The question addressed here is what strain along [1-100] under uniaxial stress gives BN (P6_3/mmc) a mean nearest-neighbour distance of 1.4547 Å, within 0.0005 Å. It is answered by a sequence of r2SCAN+rVV10 calculations in VASP. Calculations are available only at the following settings: 0, +1.2, +2.4 and +3.6 %.

The first run, at +1.2 %, gives 1.4478 Å. So far the result is too low. It is known that stretching a crystal usually moves its atoms apart. The search therefore moves to +3.6 %, which yields 1.4548 Å. With this result inside the tolerance, the search is complete after two runs. If the runs are interpolated, a value of precisely 1.4547 Å corresponds to a setting of approximately +3.57 %.